**Finding the thickness of a film with (010) faces that gives ZrNi (Cmcm) a set mean nearest-neighbour distance**

Goal: a mean nearest-neighbour distance of 2.646 Å ± 0.001 Å for ZrNi (Cmcm), by varying the thickness of a film with (010) faces. Calculations: PBE, VASP. The search is restricted to the settings 5, 10, 15 and 20 Å.

The first run, at 15 Å, gives 2.644 Å. This is too low. To find the direction, a second run at 5 Å gives 2.606 Å. That went the wrong way, so 20 Å is tried instead and gives 2.647 Å. The target of 2.646 Å is met within the tolerance, and the search stops here.